The question in this part is which of 13 films that contain germanium has an ionisation energy of 4.42 eV, within 0.08 eV, where the ionisation energy is calculated for one candidate at a time with PBEsol in GPAW. The geometries were not relaxed as part of these calculations, but had been relaxed beforehand with PBE.

Earlier calculations provide the band gap of all the candidates, and these values are collected in the following table.

| candidate | crystal structure | film | band gap (eV) |
|---|---|---|---|
| GeSnO4(010) | P2_1/c | 9.9 Å | 0.951 |
| Si2GeC(100) | Pmn2_1 | 6.9 Å | 0.342 |
| Ge3SO5(001) | – | 11 Å, S at the surface | 1.590 |
| MgGeO3(0001) | R-3 | 4.6 Å | 3.295 |
| GeSn2Te2Se(11-20) | P3m1 | 8.7 Å | 0.771 |
| Ti2Ge3O10(001) | – | 7 Å, Ti at the surface | 1.393 |
| Ge2N2O(010) | Cmc2_1 | 8.8 Å | 1.600 |
| Sc2GeTe4(100) | I-4m2 | 8.9 Å | 0.663 |
| SiGe2Sn3C6(010) | Cm | 15.3 Å | 0.450 |
| GeSn(110) | zinc blende | 11.0 Å, H-capped | 0.298 |
| GeTe(11-20) | R3m | 8.4 Å | 0.752 |
| ZrGeO4(100) | I-4m2 | 7.7 Å | 2.655 |
| Ge2BiSbTe5(010) | Cm | 6.2 Å | 0.822 |

Among films that contain germanium, previous results suggest that when the band gap is larger, the ionisation energy is mostly higher too, so this relation was used to select candidates.

The first calculation was done for SiGe2Sn3C6(010), and the result is 5.06 eV. As this is too high, a crystal with a smaller band gap was needed, so GeSn(110) (band gap of 0.298 eV) came next and gave 4.46 eV. With a result of 4.46 eV, GeSn(110) meets the target of 4.42 eV, and the search was completed in two runs.